We seek the biaxial strain in the (001) plane for which the calculated density of MgSiO3 (Cmcm) equals 4.120 g/cm³ within 0.010 g/cm³. All runs use HSE06 in VASP. Calculations are available only at the following settings: -3, -2, -1 and 0 %.

Starting at -2 %, the calculation gives 4.262 g/cm³. So far the value is too high. It is known that stretching a crystal usually lowers its density. The search therefore moves to -1 %, with the result 4.194 g/cm³.

From a linear estimate based on the last two runs, the target should be reached at roughly +0.1 %. The nearest available setting is 0 %, so the next run is made there. It gives 4.127 g/cm³. This agrees with the target of 4.120 g/cm³ to within the tolerance, which ends the search after three runs.